We look for the biaxial strain in the (010) plane at which AuTe2I (Pmma) has a mean nearest-neighbour distance of 2.873 Å. A difference of 0.002 Å is allowed. The runs use r2SCAN in VASP 6.6.1. Only a fixed set of settings can be used. These are -3, -1.5, 0, +1.5 and +3 %.

Our first calculation is at 0 %. It yields 2.892 Å.

So far the result is too high. Because stretching a crystal usually moves its atoms apart, the next setting is −3 %. It gives 2.872 Å. This meets the target. The search is over after two runs.